Which of these 12 crystals that contain lanthanum has a bulk modulus of 56 GPa, within 2 GPa? We calculate the bulk modulus one candidate at a time with MACE-MPA-0 in MACE 0.3.16. Here is the mean nearest-neighbour distance of every candidate, as found in earlier calculations.

| candidate | mean nearest-neighbour distance (Å) |
|---|---|
| LaPb3 (Cu3Au type) | 3.506 |
| LaTe (rock salt) | 3.243 |
| Na2LaNdO4 (I-4m2) | 2.423 |
| La2YScO6 (Pm) | 2.162 |
| La2ScInO6 (R3) | 2.176 |
| LaNbPb2O6 (C2/m) | 2.165 |
| Li2LaAl3 (P6/mmm) | 2.795 |
| LaB2BrO4 (P-1) | 1.680 |
| LaLuO3 (P6_3/mmc) | 2.234 |
| LaIn3 (Cu3Au type) | 3.389 |
| LaYBe3As4 (P-6m2) | 2.371 |
| LaTlS2 (R-3m) | 3.013 |

In earlier results for crystals that contain lanthanum, those with a larger mean nearest-neighbour distance have tended to show a lower bulk modulus, and we use that to choose the next candidate.

The search opens with LaPb3. Its bulk modulus is 50 GPa. Too low. Going to a smaller mean nearest-neighbour distance, we tried LaIn3 (3.389 Å) and got 48 GPa. With LaIn3, the value went the wrong way. So the mean nearest-neighbour distance is only part of the picture, and we continue. To bring the value up to the target, we chose a crystal with a smaller mean nearest-neighbour distance, namely LaTe at 3.243 Å. The result is 55 GPa. This crystal meets the target of 56 GPa, which completes the search.